The aim is to identify, among 12 films that contain gallium, a crystal whose work function is 3.98 eV within 0.05 eV. Candidates are calculated sequentially with PBEsol, using GPAW 26.7.0. The table below lists the mean nearest-neighbour distance of each candidate, taken from earlier calculations.

| candidate | crystal structure | film | mean nearest-neighbour distance (Å) |
|---|---|---|---|
| LiGaGe(11-20) | P6_3mc | 8.4 Å | 2.56 |
| GaCoAgAu(110) | P4mm | 6.1 Å | 2.50 |
| Li3GaIn(11-20) | R3m | 4.5 Å | 2.71 |
| SrGa4(100) | I4/mmm | 6.6 Å | 2.77 |
| Al2Ga3Sb4As(010) | Cm | 6.4 Å | 2.58 |
| SrGa2CdPd(100) | P4/nmm | 8.8 Å | 2.68 |
| Ga4Ni3(001) | C2/m | 13.7 Å | 2.38 |
| Ta2GaC(10-10) | P6_3/mmc | 13.4 Å | 2.30 |
| GaPd2(001) | Pnma | 7.8 Å | 2.51 |
| GaCdNiSn(10-10) | – | 7 Å, Ga at the surface | 2.50 |
| Ga4Pt(110) | Ccce | 10.1 Å | 2.50 |
| GaAu(001) | Pnma | 6.3 Å | 2.59 |

Among films that contain gallium, a larger mean nearest-neighbour distance has in earlier results mostly gone with a smaller work function, and the choice is made accordingly. The first calculation, for Al2Ga3Sb4As(010), gives 4.88 eV. This is above the target, so a crystal with a larger mean nearest-neighbour distance is taken next: SrGa4(100), with a mean nearest-neighbour distance of 2.77 Å. It gives 3.97 eV. The result agrees with the target of 3.98 eV within the tolerance, and this crystal is therefore the one that was sought.